We want to find the biaxial strain in the (100) plane that brings the net spin moment per atom of Co5Ru (C2/m) to 1.16 μB, give or take 0.01 μB, using PBEsol in SIESTA. Runs can be done at -3, -2, -1 and 0 %, but not at any setting in between or beyond.

We start at 0 % and get 1.27 μB. The first run used the setting at one end of the range, and its value came out too high. That leaves only settings on one side, so the next run uses -2 %. It gives 1.16 μB. With 1.16 μB at -2 %, the target of 1.16 μB is met after two runs.